We want the pressure at which PbTiO3 (P4mm) has a lattice parameter c of 3.98 Å, to within 0.02 Å, and we find it with PET-OMAD-S calculations in UPET. Only 0, 5, 10 and 20 GPa are available as settings for the runs.

The first run, at 0 GPa, gives 4.23 Å.

The value so far is too high. Since pressure usually shortens the lattice parameters, the next setting to try is 5 GPa, which gives 3.99 Å.

That is close enough, and the search ends.